A target band gap among crystals that contain magnesium

Which crystal, of 12 crystals that contain magnesium, reaches a band gap of 8.70 eV, within 0.10 eV? Candidates are calculated singly with GLLB-SC in GPAW 26.7.0. Atomic positions and cells were first relaxed with PBE.

The mean atomic mass of each candidate is already known:

```json
[
  {"candidate": "MgZnO2", "structure": "P4/mmm", "mean atomic mass (u)": 30},
  {"candidate": "MgTe", "structure": "NiAs type", "mean atomic mass (u)": 76},
  {"candidate": "MgCd3Te2Se2", "structure": "P3m1", "mean atomic mass (u)": 97},
  {"candidate": "MgZn2SeS2", "structure": "P3m1", "mean atomic mass (u)": 50},
  {"candidate": "MgSnO3", "structure": "R-3", "mean atomic mass (u)": 38},
  {"candidate": "Mg3Zn2CdHg2Te8", "structure": "C2", "mean atomic mass (u)": 109},
  {"candidate": "BaSrMg4Bi4", "structure": "P-3m1", "mean atomic mass (u)": 116},
  {"candidate": "MgZn3O4", "structure": "Pm-3m", "mean atomic mass (u)": 36},
  {"candidate": "MgZnF4", "structure": "Cmmm", "mean atomic mass (u)": 28},
  {"candidate": "MgCdS2", "structure": "R-3m", "mean atomic mass (u)": 50},
  {"candidate": "MgGeN2", "structure": "Pna2_1", "mean atomic mass (u)": 31},
  {"candidate": "Mg4Cd2Te3Se2S", "structure": "Cm", "mean atomic mass (u)": 75}
]
```

The choice is guided by earlier results for crystals that contain magnesium: where the mean atomic mass is higher, the band gap is mostly smaller.

The first candidate is MgZn2SeS2, with a band gap of 3.09 eV. Since the value is too low, MgZnF4 is tried next for its lower mean atomic mass of 28 u. It gives 8.70 eV. That matches 8.70 eV within the tolerance. The search stops after two runs.